**Which of the crystals of space group Imm2 has the wanted Debye temperature: work so far**

The question is which of 11 crystals of space group Imm2 has a Debye temperature of 229.2 K, within 20.0 K. We calculate the Debye temperature with PET-MAD-S 1.6 in UPET 0.3.1, one candidate at a time.

The table below lists the mean nearest-neighbour distance of each candidate, taken from earlier calculations.

| candidate | mean nearest-neighbour distance (Å) |
|---|---|
| HfMoP2 | 2.5069 |
| Cu2GeTe3 | 2.5674 |
| CaSi6N8 | 1.7600 |
| GaIn2Sb3 | 2.7161 |
| Zn2BeSeS2 | 2.2056 |
| Ti2NbCN2 | 2.1322 |
| GaInBSb3 | 2.5328 |
| AlCu2Ag | 2.6187 |
| TiNb3N4 | 2.1981 |
| Si7GeSn2 | 2.4278 |
| Ga2InAsN2 | 2.0909 |

We let earlier results guide the search. For crystals of space group Imm2, those with a larger mean nearest-neighbour distance have mostly shown a lower Debye temperature.

We started with Ti2NbCN2, which gives 741.3 K.

The result is above the target, which points to a crystal with a larger mean nearest-neighbour distance. Next is GaIn2Sb3 (2.7161 Å), giving 211.7 K.

That matches the target of 229.2 K within the tolerance, and the search ends after two runs.